Among 8 crystals that contain boron, a crystal is sought with an electronic permittivity of 9.35, within a tolerance of 0.20. The electronic permittivity of each candidate is calculated in turn with PBEsol, using the unnamed plane-wave code. Earlier calculations provide the band gap for every candidate, as given in the following table.

| candidate | structure | band gap (eV) |
|---|---|---|
| Y2ScBN4 | Cm | 1.70 |
| B4AsP3 | Cm | 0.86 |
| CaLiMg3B3N6 | R-3m | 2.20 |
| BP | wurtzite | 0.83 |
| CuBC4N4 | P-43m | 3.32 |
| RbAgB2F8 | Amm2 | 3.65 |
| B2AsN | Cm | 1.85 |
| B3P2N | Cmc2_1 | 1.60 |

In earlier results for crystals that contain boron, the band gap and the electronic permittivity mostly move in opposite directions, those with a larger band gap having a lower electronic permittivity. This serves as a guide to the choice. For Y2ScBN4, the first candidate, the calculation yields 6.06. This result is too low, so a crystal with a smaller band gap is taken next: BP, with a band gap of 0.83 eV. It gives 9.26. This crystal is therefore the one sought, and the search ends.